This part concerns Hf3Al3C5 (P6_3/mmc). Using PBEsol calculations in the unnamed code, I search for the biaxial strain in the (0001) plane at which its volume per atom is 12.075 Å³, give or take 0.030 Å³. Runs are possible only at -2, -1, 0, +1 and +2 %, so the answer has to come from these settings.

I started at 0 %, which gives 11.737 Å³. The value so far was too low. Since stretching a crystal usually gives it more volume, I moved to +2 %, on the side this points to, and obtained 12.087 Å³. That is close enough to the target of 12.075 Å³, and the search ends here.